The task is to find the biaxial strain in the (10-10) plane at which ZnCdTeSe (P3m1) has a density of 5.463 g/cm³, give or take 0.010 g/cm³. We use PBE in VASP 6.6.1 and try one setting after another. Only -1.5, 0, +1.5 and +3 % are available as settings for the runs, and any answer must be chosen from among them.

To get started, we calculate at +1.5 % and obtain 5.288 g/cm³. Because the current value is too low, we need to push it the other way. Here a basic physical fact helps: stretching a crystal usually lowers its density. Following it, we choose -1.5 % and obtain 5.469 g/cm³. The result lies within the tolerance, which means the search is finished. Reaching 5.463 g/cm³ took two runs. For a more precise answer, interpolation between the runs puts exactly 5.463 g/cm³ at about -1.40 %.